We used MACE with MACE-MPA-0+D3(BJ) to work out which biaxial strain in the (001) plane gave B2SbAs (P-4m2) a mean nearest-neighbour distance of 2.1320 Å, allowing 0.0020 Å either way. Only the settings -2, -1, 0, +1 and +2 % are admissible for the calculations.

Our first try was at +2 %, which came out at 2.1476 Å.

Since stretching a crystal usually moves its atoms apart, and our value was too high, we went to +1 % next. It came out at 2.1392 Å.

Going by a straight line through the two latest results, the target sat at roughly +0.1 %. The closest setting on offer was 0 %, which came out at 2.1312 Å.

So we had hit the target within the tolerance and stopped.

The table below lists every run described above, in the order they were made.

```
strain (%)	mean nearest-neighbour distance (Å)
2	2.1476
1	2.1392
0	2.1312
```